GLLB-SC calculations in GPAW 26.7.0, one candidate at a time, seek a minimum direct gap of 2.220 eV (within 0.200 eV) among 13 crystals of three elements. Geometries come from a prior relaxation with PBEsol. The candidates, with their known mean atomic mass:

| candidate | mean atomic mass (u) |
|---|---|
| Ga3InO6 (Cm) | 42.00 |
| Sc3AlN4 (P-6m2) | 27.23 |
| Sr2PBr (R-3m) | 71.53 |
| AlPO4 (P3_121) | 20.33 |
| Ge3SnO8 (Cmmm) | 38.72 |
| TiPtGe (half-Heusler) | 105.19 |
| SiGe5N8 (I-4) | 35.95 |
| LiH2N (I-4) | 5.74 |
| Zn3CdS4 (P-43m) | 54.60 |
| HfSi5N8 (Pm) | 30.78 |
| ZrHf3O8 (Amm2) | 62.89 |
| Zn2BeS3 (P3m1) | 39.33 |
| SnC2O6 (C222) | 26.53 |

In earlier results for crystals of three elements, the minimum direct gap is mostly smaller where the mean atomic mass is higher. Candidates are chosen accordingly.

The first candidate is Zn2BeS3, with a minimum direct gap of 4.601 eV. To bring the value down, Sr2PBr with a higher mean atomic mass (71.53 u) is calculated next: 3.421 eV. A linear estimate from the last two results places the target near a mean atomic mass of 104.30 u. The closest remaining candidate is TiPtGe, at 105.19 u, giving 2.317 eV. This crystal meets the target 2.220 eV within the tolerance and ends the search after three runs.